The task was to find the thickness of a film with (11-20) faces that brought the density of states near the Fermi level of MoC (WC type) to 0.556 states/eV per atom, within 0.009 states/eV per atom. Each run was a PBE calculation done in VASP. Before these calculations, the crystal structures had been relaxed with PBEsol. We restricted ourselves to 4.3, 5.8, 7.2 and 8.7 Å, because no calculations could be carried out at any other setting.

We started at 4.3 Å and got 0.630 states/eV per atom.

We had started at one end of the range, and the result there was already too high. Because no setting lay further out on that side, the search could only continue in the other direction. The next run used 7.2 Å and returned 0.473 states/eV per atom.

The runs at 4.3 Å and 7.2 Å bracketed the target. We picked 5.8 Å between them and got 0.552 states/eV per atom.

The value lay within the tolerance, and the search was complete after three runs.